The strain along [0001] under uniaxial stress at which Se (P3_121) reaches the target minimum direct gap

The aim is to find the strain along [0001] under uniaxial stress at which Se (P3_121) has a minimum direct gap of 0.82 eV, to within 0.02 eV. Each run uses r2SCAN+D3(BJ) in GPAW 26.7.0. The crystal structures were relaxed beforehand with PBE+D3(BJ). Calculations are available only at -1, 0, +1 and +2 %.

Starting at 0 %, the calculation returns 0.70 eV.

A second point is needed, as the first is too low and says nothing about the trend. At +2 % the value is 0.45 eV.

By a linear estimate from the two most recent runs, the target lies at about -1.0 %. At -1 %, the nearest available setting, the result is 0.83 eV.

With the target at 0.82 eV, the result falls within the tolerance. The search therefore stops.